### Finding the biaxial strain in the (10-10) plane that gives ZnCd2Te2Se (P3m1) a target in-plane stress

Target: an in-plane stress of −1.1 GPa ± 0.1 GPa for ZnCd2Te2Se (P3m1). The setting varied is biaxial strain in the (10-10) plane, and each run is a PET-OMAD-S calculation in UPET. The available settings are limited to -1.6, -0.8, +0.8 and +1.6 %.

Run 1 is at +0.8 % and gives 0.6 GPa.

It is known that more stretching needs more tensile stress. As the value at this point was too high, −1.6 % was chosen next and returned −1.1 GPa. This is within the tolerance of the target, so the search ends here.